The aim is to find, among 11 crystals of space group P3m1, one with a formation energy of −0.305 eV/atom (tolerance 0.010 eV/atom). Candidates are calculated one by one using SevenNet-0+D3(BJ) in SevenNet.

Known values of mean atomic mass for all candidates:

```
candidate	mean atomic mass (u)
Ga4Se3S	68.5
In4TeSe2S	97.1
TiSnS4	49.1
Ga4TeSeS2	68.7
AlGa3In2Sb6	99.7
Ga8Se7S	71.4
GaInTeSe	97.8
Zn4TeSeS2	66.5
Ga7InTe8	101.5
Al4TeSe2S	53.2
Ga4TeSe2S	74.6
```

Earlier work on crystals of space group P3m1 suggests that their mean atomic masses and formation energies mostly rise together, a higher mean atomic mass going with a higher formation energy. That guided the selection here.

A first calculation for Ga4TeSeS2 returns −0.541 eV/atom.

With the result too low, the next choice is GaInTeSe, which has a higher mean atomic mass (97.8 u). The calculation gives −0.377 eV/atom.

The value is below the target, so Ga7InTe8 is chosen for its higher mean atomic mass of 101.5 u. Its result is −0.307 eV/atom.

This crystal meets the target within the tolerance, and the search finished after three runs.